Calculations with HSE06 in the unnamed code are used to determine the biaxial strain in the (001) plane at which HfTiO4 (Pc) reaches a band gap of 4.737 eV, allowing a deviation of 0.007 eV. The geometries were not relaxed anew here, but taken from an earlier relaxation with PBEsol. Calculations are available only at -2.4, -1.6, -0.8 and 0 %, so the answer can be given only in terms of these settings.

The first run, at -1.6 %, gives 4.695 eV. Since the result is too low and the direction of change is not yet known, a second run is carried out at -2.4 %, which yields 4.736 eV. Since this agrees with the target of 4.737 eV within the tolerance, no further runs are needed.